To answer at which biaxial strain in the (001) plane the volume per atom of Al4CuRu (P4/mmm) reaches 16.316 Å³ within 0.040 Å³, runs with MACE-MPA-0 in MACE are carried out. Within this work, runs are possible at -1, 0, +1 and +2 % and at no other settings.

At 0 %, the first run yields 16.597 Å³. It is known that stretching a crystal usually gives it more volume. With the present value too high, the next run therefore uses -1 %, which yields 16.338 Å³. This is within the tolerance, so the search ends here.